Finding the biaxial strain in the (110) plane that gives SnO2 (rutile) the wanted density

To find the biaxial strain in the (110) plane that brings the density of SnO2 (rutile) to 6.747 g/cm³, within a tolerance of 0.010 g/cm³, a sequence of PBEsol calculations was run with VASP 6.6.1. Only the settings -0.75, 0, +0.75 and +1.5 % are accessible to the calculations, which restricts the comparison to these points.

The first run, at −0.75 %, gives 6.914 g/cm³.

The result so far was too high, and since stretching a crystal usually lowers its density, the next run used 0 %, which gave 6.830 g/cm³.

A straight line through the last two runs reaches the target at about +0.74 %, and the nearest available setting, +0.75 %, gives 6.748 g/cm³.

This value is within the tolerance of the target, so no further runs were needed, and the search was complete after three runs.